Crystals with the fluorite structure: screening by mean nearest-neighbour distance

Which of 11 crystals with the fluorite structure has a mean nearest-neighbour distance of 2.6998 Å, within 0.0300 Å? To answer this, the mean nearest-neighbour distance is computed for each candidate in turn, with PBE in GPAW.

The following table gives the known mean atomic mass of every candidate.

```
candidate	mean atomic mass (u)
HfSe2	112
FeSi2	37
CoCu2	62
CdH2	38
HfO2	70
AuSn2	145
HfS2	81
NiSi2	38
ZrS2	52
ZrSe2	83
SrH2	30
```

In selecting candidates, use was made of the observation that crystals with the fluorite structure with a higher mean atomic mass mostly have a larger mean nearest-neighbour distance, according to earlier results.

The search begins with CdH2, which gives 2.2066 Å.

The result lies below the target, so HfSe2, whose mean atomic mass is higher at 112 u, is calculated next. It yields 2.8414 Å.

The straight line through the two latest results indicates a mean atomic mass of about 95 u. Among those left, ZrSe2, at 83 u, is nearest. It yields 2.8543 Å.

For ZrSe2, the value departs from the target against the expected trend. This shows that other factors besides the mean atomic mass play a part. The search continues. To lower the result, a candidate with a lower mean atomic mass is selected: CoCu2 (62 u), giving 2.4003 Å.

From the last two results, a linear estimate gives a mean atomic mass of roughly 76 u. The nearest remaining candidate, HfS2, has 81 u and gives 2.6988 Å.

This crystal is therefore the one sought.